Using revPBE+D3 in SIESTA, we look for the pressure that brings the density of SnO2 (rutile) to 6.653 g/cm³, within 0.020 g/cm³. Now, runs can be done at 0, 4, 8 and 12 GPa, but not at any other setting.

Beginning at 0 GPa, the result is 6.492 g/cm³. The value so far is too low, and since pressure raises the density, the next setting to try is 8 GPa, which gives 6.786 g/cm³. Following a straight line through the last two results lands us near 4.4 GPa. Running at the closest setting, 4 GPa, we get 6.644 g/cm³. That is close enough, and with three runs made the search is finished.